Among 10 crystals of space group P6/mmm, one with a density of 3.482 g/cm³ is sought. The tolerance is 0.200 g/cm³. Calculations use PBE in the unnamed plane-wave code and cover one candidate per run.

The candidates and their known mean atomic masses are as follows.

\begin{tabular}{lr}
\hline
candidate & mean atomic mass (u) \\
\hline
Zr3O2 & 61.1 \\
GeP5 & 37.9 \\
BaIr2 & 173.9 \\
NbB2 & 38.2 \\
CdS3 & 52.1 \\
VSi2 & 35.7 \\
BaNa3 & 51.6 \\
ScAl2N3 & 23.5 \\
W2Cl3 & 94.8 \\
CdH & 56.7 \\
\hline
\end{tabular}

Earlier results for crystals of space group P6/mmm show a trend. Those with a higher mean atomic mass mostly have a higher density. This guides the choice of candidates.

Run 1: BaNa3. Result: 1.851 g/cm³. Since the value is too low, W2Cl3 follows. Its mean atomic mass of 94.8 u is higher. The calculation gives 5.962 g/cm³. The target should lie near a mean atomic mass of 68.7 u, by a straight line through the last two results. Zr3O2 has 61.1 u, the nearest value left. The calculation gives 6.155 g/cm³. The rule of thumb fails for Zr3O2. Its result lies further from the target. Other factors besides the mean atomic mass matter. Since the value is too high, CdS3 follows. Its mean atomic mass of 52.1 u is lower. The calculation gives 3.492 g/cm³. The tolerance is met. This crystal is the result of the search.